The target is a volume per atom of 22.9 Å³ for Ga5As4P (Imm2), with a tolerance of 0.1 Å³. The setting varied is biaxial strain in the (001) plane, and each point is calculated with r2SCAN in VASP. Calculations are available only at -1.5, 0, +1.5 and +3 %.

Starting from 0 % gives 22.2 Å³. The value so far is too low. Since stretching a crystal usually gives it more volume, the next run uses +1.5 %, which gives 22.6 Å³. By a linear estimate, the target lies at about +2.6 %. The next run uses +3 %, the nearest available, and gives 22.9 Å³. This meets the target within the tolerance, which ends the search.

The table gives every run in the order of execution.

| strain (%) | volume per atom (Å³) |
|---|---|
| 0 | 22.2 |
| 1.5 | 22.6 |
| 3 | 22.9 |